To find where the density of Ir2Se3 (Pbcn) equals 11.61 g/cm³ within 0.03 g/cm³, we vary the biaxial strain in the (001) plane and calculate each setting with PBEsol in VASP. We compute this quantity only at -1.5, 0, +1.5 and +3 %.

A first calculation at 0 % gives 11.41 g/cm³. Because stretching a crystal usually lowers its density and the present value is too low, we choose −1.5 % as the next setting. It gives 11.60 g/cm³. This run satisfies the tolerance and completes the search.